The aim was to find the pressure at which SiGeP2 (P3m1) has a minimum direct gap of 1.83 eV, to within 0.02 eV, using HSE06 calculations in the unnamed code. The geometries used here come from earlier relaxations with rVV10. Calculations are available only at 0, 0.5, 1 and 2 GPa, so the answer is limited to these settings.

The first run, at 0.5 GPa, gives 1.72 eV. That falls short of the target. To learn which way to move, we ran a second calculation at 0 GPa, with a result of 1.84 eV. That is close enough to the target, 1.83 eV, and the search stops here after two runs.